To find the biaxial strain in the (001) plane that brings the density of NaBiP2Se6 (P2_1) to 4.782 g/cm³, within a tolerance of 0.005 g/cm³, a sequence of PBE calculations was run with VASP. Because runs can be performed only at -1, -0.5, 0, +0.5 and +1 %, the discussion that follows is confined to these settings.

The search begins at +1 %, where the result is 4.696 g/cm³. The result so far was too low, and since stretching a crystal usually lowers its density, the next run used 0 %, which gave 4.747 g/cm³. A linear estimate based on the two latest runs gives roughly -0.69 %, and the calculation at the closest available setting, -0.5 %, returns 4.772 g/cm³. Since the change so far is in the right sense but too small, the calculation is repeated further along at -1 % and yields 4.796 g/cm³. The search thus closed without success. Between the adjacent settings -1 % and -0.5 % the result passes through the target of 4.782 g/cm³, yet neither of them lies within the tolerance. The nearer is -0.5 %, which gives 4.772 g/cm³, and linear interpolation between the two results points to a setting of about -0.71 %.

For reference, the table below lists every run discussed so far, arranged in the sequence in which it was performed.

```
strain (%),density (g/cm³)
1,4.696
0,4.747
-0.5,4.772
-1,4.796
```